Screening crystals that contain beryllium for a chosen minimum direct gap

Which of these 11 crystals that contain beryllium has a minimum direct gap of 6.942 eV, within 0.100 eV? To answer that, the candidates were calculated one at a time with WC in GPAW.

We already have the volume per atom of each candidate from previous calculations. They are:

```
candidate	structure	volume per atom (Å³)
ZnBeS2	P3m1	16.71
Be3CdSe3S	R3m	18.80
BeO	P4_2/mnm	7.28
BeCd2HgSe4	Pmm2	25.05
BeCdSi2As4	I-4	21.23
ZnBeSe2	R3m	19.64
BeHgS2	P6_3mc	19.33
Be2C	antifluorite	6.79
BeTe	wurtzite	22.11
Be3CdS4	P3m1	16.55
BeSnSeS	P3m1	23.60
```

The choice is guided by earlier results for crystals that contain beryllium: in those, a larger volume per atom mostly came with a smaller minimum direct gap. For the first run I took ZnBeS2, and the result is 3.124 eV. The result is below the target. I therefore moved to a crystal with a smaller volume per atom, namely BeO (7.28 Å³), which gives 6.948 eV. This crystal is the answer, since its result is within the tolerance of the target.